The question here is simple: which pressure gives Ag2AuBi2 (Cmce) a mean nearest-neighbour distance of 2.8683 Å, to within 0.0010 Å? We answer it step by step with PBEsol calculations in VASP. Runs are possible at 0, 0.5, 1 and 2 GPa, and at no other settings in between or beyond these.

At 0 GPa, the first run comes out at 2.8744 Å. With the value currently too high, we can use the fact that pressure usually brings the atoms closer together. This points us to 1 GPa, which gives 2.8630 Å. If we draw a straight line through the last two results, it meets the target at roughly 0.54 GPa. We therefore run at 0.5 GPa, the closest available setting, and get 2.8687 Å. This is within the tolerance, so the search ends here.